This search determines the biaxial strain in the (100) plane that brings the in-plane stress of GaInSbP (Pmm2) to 2.9 GPa, within 0.3 GPa. Calculations use r2SCAN and are performed in VASP. Runs are available only at the following settings: -2.4, -1.2, +1.2 and +2.4 %.

At +1.2 %, the calculated value is 1.5 GPa. The current result is too low. It is known that more stretching needs more tensile stress. Accordingly, +2.4 % is chosen next. Result: 2.9 GPa. The search is terminated: the tolerance is satisfied after two runs.